This page follows a search among 10 films with (110) faces that contain germanium for a surface energy of 0.9 J/m², within 0.1 J/m². Each candidate gets its own SevenNet-l3i5 calculation in SevenNet. The table below lists the mean nearest-neighbour distance of each candidate from earlier calculations.

```
candidate      crystal structure    film  mean nearest-neighbour distance (Å)
CsRbGeF6(110)              F-43m   9.5 Å                                 2.10
In2Ge2O7(110)               C2/m  10.6 Å                                 1.84
CdGeAs2(110)               I-42d  16.8 Å                                 2.51
Ni2SiGe(110)                Pmm2   9.1 Å                                 2.32
CoGe(110)                   C2/m  10.6 Å                                 2.38
TiVGe4(110)                 F222   8.5 Å                                 2.56
ZnRu2Ge(110)              P4/mmm   8.4 Å                                 2.63
PtGe2(110)                  Pnnm  12.7 Å                                 2.52
TiPtGe(110)         half-Heusler   4.2 Å                                 2.53
HfNiGe(110)         half-Heusler   6.1 Å                                 2.50
```

The choice of candidates follows earlier results for films with (110) faces that contain germanium, in which those with a larger mean nearest-neighbour distance mostly show a higher surface energy. The first candidate is TiVGe4(110), and its surface energy comes out as 1.3 J/m². This is too high, so we move to a crystal with a smaller mean nearest-neighbour distance: Ni2SiGe(110), with 2.32 Å. It gives 0.6 J/m². Fitting a straight line to the last two results gives about 2.42 Å for the mean nearest-neighbour distance. The closest candidate left is CoGe(110) (2.38 Å), which yields 1.3 J/m². The search ends here without a match. The results so far and the search rule place the wanted crystal at a mean nearest-neighbour distance between 2.32 Å and 2.38 Å, but none of the untried candidates falls in that range. The closest result is that of Ni2SiGe(110), at 0.6 J/m².